The aim is to find the strain along [001] under uniaxial stress giving VFeSb (half-Heusler) a volume per atom of 15.72 Å³, accurate to 0.01 Å³. Each run is a WC calculation in Quantum ESPRESSO 7.5. The set of possible runs is fixed: 0, +0.5, +1 and +1.5 %.

We start at 0 %, which gives 15.67 Å³. As stretching a crystal usually gives it more volume, and the result so far is too low, +0.5 % is tried next. It yields 15.71 Å³. This meets the target of 15.72 Å³ within the tolerance, so no further runs are needed.